This page records a search among 14 crystals that contain manganese for a maximum zone-centre phonon frequency without LO shift of 739 cm⁻¹, with a tolerance of 20 cm⁻¹. Each candidate is calculated in turn with PET-OMat-S in UPET 0.3.1.

From previous calculations, the mean nearest-neighbour distance of each candidate is as follows.

| candidate | mean nearest-neighbour distance (Å) |
|---|---|
| LuMn2Sb2 (P-3m1) | 2.7776 |
| MnFeCo2 (Pmmm) | 2.4560 |
| MnFe3Ni2Pt2 (Pmmm) | 2.5809 |
| Mn2Fe3Ni3 (Pmm2) | 2.4768 |
| MnFe2Ni (P4mm) | 2.4418 |
| MnAuSi (half-Heusler) | 2.6017 |
| ZrTi2MnO6 (R3) | 2.0279 |
| Mg2MnB6 (C2/m) | 1.9470 |
| MnCoNiPd (Pmmm) | 2.5867 |
| MnZnS2 (P-3m1) | 2.5765 |
| Ca2TiMnBi4 (P-4m2) | 3.0690 |
| Mn2CdSnO6 (P-3m1) | 1.9930 |
| NaMnFeO4 (Imma) | 1.9961 |
| MnGaPtRu (F-43m) | 2.6414 |

Earlier results for crystals that contain manganese show that those with a larger mean nearest-neighbour distance mostly have a lower maximum zone-centre phonon frequency without LO shift, which guides the choice. Starting with LuMn2Sb2, the result is 193 cm⁻¹. The value falls short of the target, which points to a smaller mean nearest-neighbour distance. The next candidate is Mg2MnB6, with 1.9470 Å, giving 884 cm⁻¹. From a straight line through the last two results, the mean nearest-neighbour distance we want is about 2.1213 Å. The nearest remaining candidate is ZrTi2MnO6 (2.0279 Å), giving 518 cm⁻¹. The linear estimate from the last two results is a mean nearest-neighbour distance of about 1.9791 Å. The closest remaining candidate is Mn2CdSnO6, at 1.9930 Å, which gives 729 cm⁻¹. That matches the target of 739 cm⁻¹, and the search stops after four runs.